Thickness of a hydrogen-capped film with (100) faces and the electron affinity of SiGe (Pmma)

For SiGe (Pmma), the question was at which thickness of a hydrogen-capped film with (100) faces its electron affinity would equal 3.53 eV, within 0.04 eV. It was answered with PBE calculations run in GPAW. No runs were possible at settings other than 4, 7.9, 11.9 and 15.8 Å.

The starting point was 15.8 Å, where the value came out as 3.66 eV. The value from the first run, made at the edge of the available settings, was too high. This left settings on one side only. 7.9 Å came next and gave 3.33 eV. Since the results at 7.9 Å and 15.8 Å were on either side of the target, 11.9 Å was tried next and gave 3.51 eV. This met the target within the tolerance. In all, three runs were made.